# Finding the biaxial strain in the (10-10) plane that gives MoP (WC type) a chosen density

The question here is which biaxial strain in the (10-10) plane sets the density of MoP (WC type) to 7.427 g/cm³, within 0.010 g/cm³, and we answer it with PBE calculations in the unnamed plane-wave code. Calculations are possible at -3, -2, -1 and 0 % and at no intermediate or further settings.

Our first run uses -1 % and returns 7.340 g/cm³. The current result is too low. It is known that stretching a crystal usually lowers its density. The search accordingly steps to -2 %, where the value becomes 7.425 g/cm³. This is close enough to the target of 7.427 g/cm³, which ends the search after two runs.